Target: Fermi velocity of LaTe (rock salt) equal to 7.02 ×10⁵ m/s, within 0.02 ×10⁵ m/s. The biaxial strain in the (111) plane needed is found from PBEsol calculations in VASP. The available settings are limited to -4.5, -3, -1.5 and 0 %.

The first run is made at 0 %. Result: 6.55 ×10⁵ m/s. Since the first run, at the outermost setting, came out too low, the search is confined to the settings on one side of it. The next run, at -1.5 %, gave 6.63 ×10⁵ m/s. The last step went the right way but not far enough, so -3 % is tried next. It gives 6.86 ×10⁵ m/s. The last two runs, joined by a straight line, put the target near -4.0 %. At -4.5 %, the nearest available setting, 7.02 ×10⁵ m/s is obtained. The value is within the tolerance, and the search was stopped here, after four runs.